Problem: which of 13 crystals of two elements has a mean nearest-neighbour distance of 2.5981 Å within 0.0400 Å? The mean nearest-neighbour distance is calculated one candidate at a time with PBE in Quantum ESPRESSO 7.5. The following table gives the known mean atomic mass of all candidates.

```
candidate           mean atomic mass (u)
AlW3 (Immm)                          145
Ni3Pt (P2/m)                          93
ZrIr3 (Cu3Au type)                   167
Ni3Pd (Cu3Au type)                    71
InAg (WC type)                       111
Si2Sn (I-4m2)                         58
Mo3Si (Pm-3n)                         79
LaPt5 (P6/mmm)                       186
CdCu2 (I4/mmm)                        80
SO2 (P4_32_12)                        21
In5Bi3 (I4/mcm)                      150
V3B2 (P4/mbm)                         35
Fe3O4 (Fd-3m)                         33
```

For crystals of two elements, earlier results indicate that the mean nearest-neighbour distance is mostly larger where the mean atomic mass is higher. The search uses this as a guide. The first run, on Mo3Si, yields 2.5239 Å. The result falls short of the target. The next candidate has a higher mean atomic mass: CdCu2 (80 u), giving 2.5911 Å. With this result the crystal matches the target of 2.5981 Å within the tolerance, and the search stops.